At which biaxial strain in the (001) plane does the mean nearest-neighbour distance of FeCo (CsCl type) come to 2.4542 Å? The tolerance is 0.0010 Å. Runs are done with PBE in VASP. The available settings are -2, -1, 0, +1 and +2 %. No others can be run.

Starting point: +2 %. Result: 2.4773 Å. Stretching a crystal usually moves its atoms apart. The value so far is too high. So 0 % is tried next. It gives 2.4607 Å.

A straight line through the last two runs reaches the target at about −0.8 %. The nearest available setting is −1 %. It gives 2.4538 Å. This is within the tolerance. The search ends here.